# Search over pressure for a target lattice parameter a of VMoN2 (P4/mmm)

At which pressure does the lattice parameter a of VMoN2 (P4/mmm) reach 2.964 Å, within 0.003 Å? Calculations with PBEsol in VASP 6.6.1 answer this. Runs are possible only at 0, 5, 10, 15 and 20 GPa.

The first run, at 0 GPa, gives 2.969 Å. So far the value is too high. It is known that pressure usually shortens the lattice parameters. This points to 10 GPa as the next setting. The result is 2.943 Å. The runs at 0 GPa and 10 GPa bracket the target. The next run is at 5 GPa, which lies between the two. It gives 2.956 Å. The results for 0 GPa and 5 GPa lie on either side of 2.964 Å. These are neighbouring settings. Neither falls within the tolerance. The closer result comes from 0 GPa: 2.969 Å. A straight line between them would reach 2.964 Å near 1.9 GPa.